Finding a crystal with a target electron affinity among films with (11-20) faces

Among 13 films with (11-20) faces, the goal is an electron affinity of 3.52 eV, within 0.10 eV. Candidates are calculated individually with PBE using VASP. All structures used here come from an earlier relaxation with PBEsol. Here is the band gap for each candidate, taken from earlier calculations:

```
candidate,crystal structure,film,band gap (eV)
ScGaN2(11-20),R3m,6.6 Å,1.67
InCuSeS(11-20),P3m1,8.0 Å,0.58
ZnSiN2(11-20),R-3m,7.1 Å,0.23
GeTe(11-20),R3m,12.5 Å,0.57
Ge2Sn(11-20),P3m1,"8.5 Å, H-capped",0.75
La2O3(11-20),P-3m1,5.9 Å,2.34
Zn2Cd2Te3Se(11-20),–,"9 Å, Se at the surface",1.49
Cs2BrCl(11-20),R-3m,10.0 Å,4.00
Ge3Sn(11-20),P3m1,"4.2 Å, H-capped",2.53
La2ScAlO6(11-20),R-3,11.1 Å,3.82
LiTaO3(11-20),R3c,5.1 Å,3.95
SiGeSn2(11-20),R3m,"6.4 Å, H-capped",1.17
Si2Ge3Sn(11-20),P3m1,"4.1 Å, H-capped",2.01
```

Earlier results for films with (11-20) faces suggest that a larger band gap usually goes with a smaller electron affinity, and we use that to guide the choice.

I started with LiTaO3(11-20), whose electron affinity comes out as 2.36 eV. The value is below the target. A crystal with a smaller band gap is needed, so I took La2O3(11-20) (band gap of 2.34 eV), and it gives 1.32 eV. For La2O3(11-20) the result moved away from the target, which shows that the band gap alone is not a reliable guide. Since the result is too low, I moved to a crystal with a smaller band gap, namely ZnSiN2(11-20) (0.23 eV), which gives 4.29 eV. The linear estimate from the last two results is a band gap of roughly 0.78 eV. Ge2Sn(11-20), with 0.75 eV, is the closest of those left, and its result is 3.70 eV. A linear estimate based on the last two results points to a band gap of around 0.91 eV. I took SiGeSn2(11-20), whose band gap of 1.17 eV is closest, and got 3.47 eV. With this result the crystal counts as a match for 3.52 eV, and no further candidates need to be checked.